## Screening crystals that contain antimony for a chosen minimum direct gap

The search covers 11 crystals that contain antimony, looking for a minimum direct gap of 2.32 eV within 0.06 eV. I calculated the minimum direct gap for one candidate at a time, with AM05 in Quantum ESPRESSO. The crystal structures themselves had been relaxed beforehand with a different method, PBEsol.

The mean atomic mass of every candidate was known beforehand. Here it is:

```
candidate,mean atomic mass (u)
Ta2NbSbO10 (Pm),53
TaSbO5 (I4mm),55
SbF3 (Pnma),45
Li2BiSbO6 (R3),44
GaAlSb2 (R3m),85
Al4Sb3As (P-4m2),69
Al2GaSb3 (Imm2),81
LiSb3O8 (P2_1/c),42
NaLi5Sb2 (P3m1),38
SbO2 (C2/c),51
Al4InSb5 (R3m),83
```

For crystals that contain antimony, earlier results suggest a trend: the mean atomic mass and the minimum direct gap tend to move in opposite directions, so those with a higher mean atomic mass mostly have a smaller minimum direct gap. This guides which one to pick.

1. Starting with Al4InSb5, the calculated minimum direct gap is 0.86 eV.
2. Too low, so the next choice is a crystal whose mean atomic mass is lower. That is Al4Sb3As, at 69 u, and it comes out at 0.88 eV.
3. That is too low, so the next candidate should have a lower mean atomic mass: SbO2, with a mean atomic mass of 51 u. It gives 2.31 eV.

This crystal is the answer, since its result is within the tolerance of the target.